Which of 10 crystals that contain cobalt has a density of 13.80 g/cm³, within 0.30 g/cm³, is determined by calculating the density of one candidate at a time with MACE-MPA-0 in MACE.

The candidates and their known mean atomic mass are listed below.

| candidate | structure | mean atomic mass (u) |
|---|---|---|
| V2Mn3Ga2Co | R3m | 58 |
| MnCo2Ni2Pt3 | P4mm | 109 |
| Co2AgAu | P-6m2 | 106 |
| TiAl2CoNi2 | P3m1 | 46 |
| Al2CoNi3 | P4mm | 48 |
| MnCoPt6 | Pmm2 | 161 |
| Co4NiGe | P-6m2 | 61 |
| Li4In2CoCu | R3m | 47 |
| CoMo7 | Cmmm | 91 |
| Ga4CoIr3 | Im-3m | 114 |

Earlier results for crystals that contain cobalt show that those with a higher mean atomic mass mostly have a higher density. This guides the choice of candidates.

For the first candidate, Co4NiGe, the density comes out as 8.88 g/cm³. As the result lies below the target, MnCo2Ni2Pt3 is chosen next for its higher mean atomic mass of 109 u. It yields 13.83 g/cm³. The result agrees with the target of 13.80 g/cm³ within the tolerance, and this crystal is therefore the one that was sought.